**What biaxial strain in the (0001) plane gives MnSiSb2 (P3m1) the net spin moment per atom we are after**

The question was at which biaxial strain in the (0001) plane the net spin moment per atom of MnSiSb2 (P3m1) reaches 0.834 μB, to within 0.005 μB. I've tried to answer it with PBE calculations in FLEUR. I should mention that the crystal structures were relaxed beforehand with LDA, not with the method used here. Bear in mind that the only settings available for runs are -1.5, 0, +1.5 and +3 %.

I started at -1.5 %, which gave 0.805 μB. The first run used a setting at one end of the range, and its result was too low. That leaves only the settings on one side, so I tried 0 % next, which gave 0.834 μB. That falls within the tolerance, so no further runs were needed.